**Candidates among crystals that contain sulfur with a prescribed band gap**

To find a crystal with a band gap of 3.3 eV (tolerance 0.1 eV) among 12 crystals that contain sulfur, we calculated candidates individually with WC in GPAW. Prior to these calculations, all structures were relaxed with r2SCAN.

The mean atomic mass of each candidate is already known and listed below.

| candidate | structure | mean atomic mass (u) |
|---|---|---|
| MgZn2SeS2 | P3m1 | 49.7 |
| GeBi2Te2S2 | Imm2 | 115.7 |
| MgS | P6_3mc | 28.2 |
| CuInS2 | Aem2 | 60.6 |
| Ga2S3 | Cc | 47.1 |
| Ge2BiSbS5 | Cm | 70.7 |
| In2TeS | Fmmm | 97.3 |
| Zn2SeS | Cm | 60.4 |
| Zn2HgS3 | P3m1 | 71.3 |
| Al2CdS4 | I-4 | 42.1 |
| GaCuS2 | R-3m | 49.3 |
| GaInS3 | R3c | 56.1 |

In earlier results for crystals that contain sulfur, those with a higher mean atomic mass were mostly found to have a smaller band gap, and the candidates were selected accordingly.

The first candidate, GaInS3, gives a band gap of 0.2 eV.

With the value below the target, we turned to MgS, whose mean atomic mass is lower at 28.2 u, giving 3.3 eV.

Since its value matches the target of 3.3 eV within the tolerance, this crystal is the one that was looked for.